## Selecting from films that contain oxygen by electron affinity

We have 14 films that contain oxygen and want one with an electron affinity of 1.864 eV, give or take 0.100 eV. The electron affinity is obtained from r2SCAN calculations in VASP 6.6.1, for one candidate after another. We take the structures as relaxed with PBEsol, a separate method from the one behind the tabulated values.

Earlier calculations give the following values of band gap for the candidates.

| candidate | crystal structure | film | band gap (eV) |
|---|---|---|---|
| TiMoN2O2(001) | C2/m | 12.6 Å | 1.61 |
| MgGeO3(0001) | R-3 | 13.8 Å | 4.53 |
| SnSiO4(010) | Pc | 16.0 Å | 3.29 |
| HfSiO4(100) | P4/nbm | 7.5 Å | 4.53 |
| CaTiO3(001) | Pnma | 8.0 Å | 2.71 |
| Zn5Cd3Hg2O10(11-20) | – | 8 Å, Hg at the surface | 1.39 |
| AlGaO3(11-20) | R3c | 9.8 Å | 2.85 |
| AgAsO2(001) | C2 | 6.3 Å | 2.59 |
| CdO(110) | zinc blende | 10.8 Å | 0.66 |
| Ta2FeO6(100) | P4_2/mnm | 7.2 Å | 0.40 |
| SrHfO3(100) | I4/mcm | 11.4 Å | 4.47 |
| TaNO(001) | C2/m | 12.8 Å | 1.97 |
| SiGeN2O(001) | P2_1 | 9.6 Å | 3.19 |
| ZnO(001) | rock salt | 12.8 Å | 1.39 |

In earlier results for films that contain oxygen, candidates with a larger band gap have mostly had a smaller electron affinity, which points the search in a useful direction.

For the first candidate, TaNO(001), the calculation gives 4.295 eV. The value exceeds the target, so we turn to a crystal with a larger band gap. For MgGeO3(0001), at 4.53 eV, the result is 1.591 eV. From a straight line through the last two results, the target should lie at a band gap of about 4.27 eV. Among the remaining crystals, SrHfO3(100) is closest with 4.47 eV. Its result is 1.837 eV. So this crystal is the answer, matching 1.864 eV closely enough.